## Which biaxial strain in the (0001) plane brings ZnCdTe2 (P3m1) to the wanted strain normal to the plane

You wanted to know at which biaxial strain in the (0001) plane ZnCdTe2 (P3m1) has a strain normal to the plane of −1.023 %, to within 0.200 %. I ran LDA in CP2K 2026.2 at several settings to find out. Keep in mind that the calculations can only be done at -3, -1.5, +1.5 and +3 %.

The run at −3 % came first, with 2.059 %. With the current value too high, and given that a crystal that is stretched in a plane usually gets thinner across it, the sensible next step was −1.5 %. It produced 1.011 %.

A linear estimate from the last two runs gives about +1.4 %. Running at +1.5 %, the nearest setting available, gave −0.972 %. The target is met at +1.5 %, with −0.972 %, and the search took three runs.